### Target mean nearest-neighbour distance for LaYBr3Cl3 (P-6): search over the biaxial strain in the (0001) plane

It is to be determined at which biaxial strain in the (0001) plane a mean nearest-neighbour distance of 2.935 Å ± 0.002 Å is obtained for LaYBr3Cl3 (P-6). PBE calculations are run in VASP for this. Only the settings 0, +0.75, +1.5 and +2.25 % can be used for the runs.

The search is started at +2.25 %, where 2.917 Å results. Too low a value was returned by the first run, made at an extreme setting. This left settings on a single side, of which +0.75 % was taken next. It gave 2.932 Å. Since the last step was in the right direction but too small, 0 % is calculated next, yielding 2.940 Å. A setting that meets the tolerance was not found. The results at 0 % and +0.75 %, which are neighbours among the available settings, lie on either side of 2.935 Å, and the one at +0.75 % is closest, with 2.932 Å. By linear interpolation, 2.935 Å would be reached at about +0.47 %.